Finding a wanted density of states near the Fermi level among crystals of space group P3m1 that contain copper

The search covers 8 crystals of space group P3m1 that contain copper for a density of states near the Fermi level of 0.55 states/eV per atom, within 0.03 states/eV per atom. Each candidate is run separately with PBEsol in Quantum ESPRESSO 7.5.

The volume per atom of every candidate is known from earlier calculations and listed below.

| candidate | volume per atom (Å³) |
|---|---|
| Ti3Ta2Cu5 | 14.41 |
| Cu2AgAu | 14.33 |
| In2NiCu2Au | 14.98 |
| CoCuRu | 11.92 |
| Al3CuPt | 15.29 |
| CuPd2Sb | 16.38 |
| Al3Cu3Ir2 | 14.13 |
| Al2NiCuPt | 14.25 |

The choice is guided by earlier results for crystals of space group P3m1 that contain copper: a larger volume per atom has mostly come with a lower density of states near the Fermi level.

The search starts with Cu2AgAu, which gives 0.29 states/eV per atom. Since the result falls short of the target, the next candidate is chosen with a smaller volume per atom. This is Al3Cu3Ir2, with a volume per atom of 14.13 Å³, and its calculation yields 0.34 states/eV per atom. The result is too low. Next comes CoCuRu, whose volume per atom is smaller (11.92 Å³). It gives 1.23 states/eV per atom. Search closed without a match. The results so far and the search rule place the wanted crystal at a volume per atom between 11.92 Å³ and 14.13 Å³, but none of the untried candidates falls in that range. The closest result was that of Al3Cu3Ir2, at 0.34 states/eV per atom.